Finding a specified formation energy among crystals that contain titanium

Aim of this experiment: find, among 13 crystals that contain titanium, one with a formation energy of -0.621 eV/atom (tolerance 0.100 eV/atom). Method: MACE-MPA-0 in MACE 0.3.16, one candidate after the other. We begin from values obtained in earlier calculations. The mean nearest-neighbour distance of each candidate is shown below.

| candidate | mean nearest-neighbour distance (Å) |
|---|---|
| TiCrMoN3 (P3m1) | 2.078 |
| Ti2Ta2AlRu5 (Amm2) | 2.640 |
| Mg2TiSnO6 (R3) | 1.993 |
| ZrTiSe4 (P-4m2) | 2.636 |
| Ba2Ti3PbO9 (P3m1) | 2.043 |
| TiSiGe2 (P-4m2) | 2.473 |
| TiNbCo4 (F-43m) | 2.510 |
| CaTiRu2O6 (R32) | 1.967 |
| Ti4Ni3Si3Ge2 (C2) | 2.463 |
| Ti3AlC2 (P6_3/mmc) | 2.232 |
| Ti4AlCdC2 (P-6m2) | 2.321 |
| LuTiAl2O6 (P4/mmm) | 1.974 |
| Ba3HfTi2O9 (P4mm) | 2.171 |

The choice is guided by earlier results for crystals that contain titanium. In those, crystals with a larger mean nearest-neighbour distance mostly show a higher formation energy.

We start with Mg2TiSnO6 and obtain a formation energy of -2.646 eV/atom. We are below the target and go to a larger mean nearest-neighbour distance: the calculation for Ti4Ni3Si3Ge2, with a mean nearest-neighbour distance of 2.463 Å, yields -0.407 eV/atom. That is too high, so a crystal with a smaller mean nearest-neighbour distance is next: Ti4AlCdC2, with a mean nearest-neighbour distance of 2.321 Å. It gives -0.668 eV/atom. This crystal is therefore the one we were looking for, and the search ends after three runs.